Which pressure brings Ni4Si3Ge (P2_1) to the set change in volume per atom

The question is at which pressure the change in volume per atom of Ni4Si3Ge (P2_1) comes to −4.1 %, within 0.1 %. It is settled by PBEsol calculations run in VASP. Calculations are available at 2, 4, 6 and 8 GPa and at no other settings.

At 6 GPa the result is −3.1 %.

The result lies above the target, so a second run at 2 GPa is needed to find the direction. It gives −1.1 %.

By a straight line through the last two points, the target lies at about 8.0 GPa. The run at 8 GPa, the closest setting available, gives −4.1 %.

Close enough to −4.1 %, and the search stops here.